Using the unnamed code with r2SCAN, we go through 8 crystals of space group P4/nmm, one at a time, to find a maximum atomic spin moment of 5.5 μB within 0.1 μB. Structural relaxation was done in a separate step with PBEsol, ahead of these calculations.

The table below lists the density of states near the Fermi level for every candidate, taken from earlier calculations.

| candidate | DOS within 0.2 eV of the Fermi level (states/eV per atom) |
|---|---|
| LiMnBi2 | 0.604 |
| YMnAl | 0.521 |
| ThCo2As2 | 0.354 |
| NaMnP | 0.611 |
| YMnSi | 0.484 |
| MnCdBi2 | 0.636 |
| CaMnBi2 | 0.573 |
| SmCoAsF | 1.169 |

Earlier results give us a hint for crystals of space group P4/nmm. Those whose density of states near the Fermi level is higher mostly have a maximum atomic spin moment that is larger, so we pick candidates with that in mind. First up is MnCdBi2. Its maximum atomic spin moment is 3.9 μB. With the result below the target, the next choice is SmCoAsF, which has a higher density of states near the Fermi level of 1.169 states/eV per atom. Its result is 5.5 μB. With this result within the tolerance, we have found our crystal after two runs in total.